For MgIn2S4 (spinel), a volume per atom of 22.54 Å³ is wanted, within 0.01 Å³. The strain along [100] under uniaxial stress that gives it is found from PET-MAD-S 1.6 calculations in UPET 0.3.1. Calculations can be carried out at -1, 0, +1 and +2 %, and at no other settings.

The first run is made at 0 %. It gives 22.47 Å³.

The present value is too low. The side to search is set by a known relation: stretching a crystal usually gives it more volume. Accordingly +1 % is used. It yields 22.54 Å³. With this, the tolerance is met after two runs. No further runs are made.